Biaxial strain in the (001) plane as a control on the mean nearest-neighbour distance of Ba4Zr3SnO12 (P4/mmm)

For Ba4Zr3SnO12 (P4/mmm), the goal is a mean nearest-neighbour distance of 2.234 Å within 0.002 Å, and the biaxial strain in the (001) plane that gives it is sought through r2SCAN calculations in the unnamed plane-wave code. Runs are possible at -2, -1, 0, +1 and +2 % only, so the answer has to be one of these settings.

The first run, at 0 %, gives 2.257 Å. It is known that stretching a crystal usually moves its atoms apart. With the current value too high, this points to −1 %, and the result there is 2.246 Å. The last two runs, joined by a straight line, point to about −2.1 %. The run is made at −2 %, the nearest available setting, with a result of 2.233 Å. With this value inside the tolerance, the search stops after three runs.